## Worked solution: a target effective hole mass among crystals that contain scandium

Here I look among 9 crystals that contain scandium for one with an effective hole mass of 0.51 mₑ within 0.05 mₑ, calculating each candidate in turn with r2SCAN in Quantum ESPRESSO. The structures used here had already been relaxed with PBE. For each candidate I already know the minimum direct gap from earlier calculations:

```json
[
  {"candidate": "ScNbO4 (P-4m2)", "minimum direct gap (eV)": 2.545},
  {"candidate": "LaScO3 (P3m1)", "minimum direct gap (eV)": 4.154},
  {"candidate": "ScCuS2 (P3m1)", "minimum direct gap (eV)": 1.864},
  {"candidate": "YScN2 (P4/mmm)", "minimum direct gap (eV)": 0.452},
  {"candidate": "ScAl2BN4 (P3m1)", "minimum direct gap (eV)": 2.745},
  {"candidate": "LaScB2O6 (R-3)", "minimum direct gap (eV)": 5.285},
  {"candidate": "LaYSc2O6 (P-3m1)", "minimum direct gap (eV)": 3.751},
  {"candidate": "YScB2O6 (R-3)", "minimum direct gap (eV)": 5.184},
  {"candidate": "LaScO3 (P-3m1)", "minimum direct gap (eV)": 3.540}
]
```

In earlier results for crystals that contain scandium, the effective hole mass is mostly larger when the minimum direct gap is larger. This tells me which candidate to try.

I begin with LaYSc2O6 and get an effective hole mass of 1.58 mₑ.

The result is above the target. Next I try ScCuS2, whose minimum direct gap is smaller (1.864 eV), and obtain 0.57 mₑ.

The value is too high, so the next candidate is YScN2, with a smaller minimum direct gap of 0.452 eV. It yields 0.36 mₑ.

Answer: no match found. Going by the results so far and the rule I followed, the minimum direct gap of the wanted crystal should lie between 0.452 eV and 1.864 eV. No untried candidate falls in this interval. The nearest value came from ScCuS2, with 0.57 mₑ.